**Share of Hg replaced by Mg required for a given mean nearest-neighbour distance of ZnHgS2 (R3m)**

The objective is a mean nearest-neighbour distance of 2.372 Å for ZnHgS2 (R3m), to within 0.001 Å, by adjusting the share of Hg replaced by Mg. Each run is an r2SCAN calculation in VASP. Only the following settings can be evaluated: 0, 25, 50, 75 and 100 %.

The first run, at 100 %, gives 2.362 Å.

With the first run at the limit of the range giving too low a value, the remaining settings all lie on one side of it. Of these, 75 % is taken next. The result is 2.367 Å.

Using a linear estimate from the last two runs, the target lies at about 50 %. The nearest available setting, 50 %, gives 2.372 Å.

This satisfies the tolerance, and the search is concluded.